# Ga2SeS (P-6m2): adjusting the pressure to reach a given mean nearest-neighbour distance

Our question concerns Ga2SeS (P-6m2): what pressure brings its mean nearest-neighbour distance to 2.4168 Å, give or take 0.0010 Å? To find out, we run PBE+D3(BJ) calculations in GPAW. Only 0, 1, 2 and 3 GPa are available as settings for the runs, and any answer must be chosen from among them.

A first run at 3 GPa gives a value of 2.3902 Å. Since the value is too low and pressure usually brings the atoms closer together, there is no need to test settings on the other side. The next run, at 1 GPa, produces 2.4070 Å.

Fitting a straight line through the last two runs, we expect the target at about -0.2 GPa, so the next run is at 0 GPa, the nearest possible setting. It gives 2.4164 Å. This lies within the tolerance of the target, so the search ends here.